The task is to find the strain along [001] under uniaxial stress that gives ScGeSbTe2Se2 (I-4m2) a density of 5.465 g/cm³, to within 0.010 g/cm³. The density is calculated with r2SCAN in VASP. The available runs are limited to -2.4, -1.2, 0, +1.2 and +2.4 %.

We begin at +2.4 %. The result is 5.409 g/cm³.

At this stage the value is too low. Because stretching a crystal usually lowers its density, the search moves to 0 %. The result is 5.517 g/cm³.

A straight line through the last two runs reaches the target at about +1.2 %. The nearest available setting is +1.2 %, and it gives 5.462 g/cm³.

This lies within the tolerance. The search ends here.